At which biaxial strain in the (110) plane does the extinction coefficient at 589 nm of CdGeP2 (I-42d) come to 1.62, within 0.03? This question is answered here with LDA calculations in VASP 6.6.1. These calculations start from crystal structures which had been relaxed with HSE06 beforehand. Only the settings 0, +0.8, +1.6 and +2.4 % were available for the runs.

A first run was made at 0 % and gave 1.57. A value below the target was obtained in the first run, which used a setting at one end of the range. The search is therefore continued on the one remaining side, with +1.6 %. The result is 1.81.

With the target between the results for 0 % and +1.6 %, the setting +0.8 %, which lies between these two, was tried next and gives 1.70. Neither 0 % nor +0.8 % meets the tolerance, although the target of 1.62 lies between their results and the two settings are neighbours. The closest result is 1.57, from 0 %. Drawing a straight line between both results gives about +0.31 % for the target.